Using SevenNet-0 in SevenNet 0.13.0, I calculate the Debye temperature of one candidate at a time until one of 11 crystals of space group P4/mmm reaches 466 K, within 20 K. The table shows the volume per atom of the candidates, taken from earlier calculations.

```
candidate,volume per atom (Å³)
BaHfSnPbO6,14.50
Ti2CN,9.85
AlRu2Mo,14.28
AlRu2Si,12.99
CoRuSi2,11.83
Al2CuIrRu2,13.66
LiNiO2,8.46
LaGa2BiO6,11.96
Pb2TeSe,32.92
SnPb3Se4,29.53
KGeI2Br,38.73
```

Earlier results for crystals of space group P4/mmm show that those with a larger volume per atom mostly have a lower Debye temperature. I use this to guide my choice.

First I calculate AlRu2Mo, which gives 279 K.

The value falls short of the target, so I move to LiNiO2, whose volume per atom of 8.46 Å³ is smaller. The calculation gives 590 K.

From the last two results, a straight line suggests a volume per atom near 10.78 Å³. I take Ti2CN, the nearest of those left at 9.85 Å³, and obtain 859 K.

The rule of thumb fails for Ti2CN: its result lies further from the target. So the volume per atom is only part of the picture, and I keep searching. Since the value is too high, I choose a crystal with a larger volume per atom, namely AlRu2Si at 12.99 Å³. Its result is 413 K.

The linear estimate from the last two results is a volume per atom of about 12.62 Å³. Among the remaining crystals, LaGa2BiO6 with 11.96 Å³ is nearest, and its result is 460 K.

This is the crystal I was looking for, so the search ends here.